At what pressure does the lattice parameter c of ZnNiCu2 (P4/mmm) reach 3.61 Å, within 0.01 Å? We answer this with calculations using PET-OMAD-S in UPET. Only the following settings are available for runs: 0, 4, 8 and 12 GPa.

The run at 0 GPa comes first and gives 3.65 Å. The value so far is too high. Since pressure usually shortens the lattice parameters, the next setting should be 4 GPa. The run at 4 GPa gives 3.62 Å. Since this is within the tolerance, the search is finished after two runs.